The aim is to find, among 14 crystals with the rock-salt structure, one with an elastic constant C11 of 165.72 GPa, within 10.00 GPa. Candidates are calculated one by one with r2SCAN in VASP.

From earlier calculations, the mean nearest-neighbour distance is known for every candidate:

| candidate | mean nearest-neighbour distance (Å) |
|---|---|
| CdTe | 3.04 |
| YSb | 3.11 |
| LiCl | 2.55 |
| PtS | 2.51 |
| GeC | 2.17 |
| RbH | 3.00 |
| ScSb | 2.94 |
| YO | 2.40 |
| PbO | 2.61 |
| TaAs | 2.62 |
| EuTe | 3.27 |
| SnBi | 3.16 |
| SnSe | 3.01 |
| BaTe | 3.54 |

Earlier results for crystals with the rock-salt structure suggest that a larger mean nearest-neighbour distance usually comes with a lower elastic constant C11. The search uses this.

First: SnBi. Result: 122.11 GPa. The last result is too low. A smaller mean nearest-neighbour distance points to SnSe (3.01 Å), which gives 137.24 GPa. Linear estimate: a mean nearest-neighbour distance of about 2.73 Å. Nearest remaining candidate: TaAs, at 2.62 Å. Result: 383.23 GPa. A linear estimate from the last two results gives a mean nearest-neighbour distance of about 2.96 Å. The closest remaining candidate is ScSb, with 2.94 Å. It gives 159.97 GPa. The result lies within the tolerance, so this is the crystal being sought.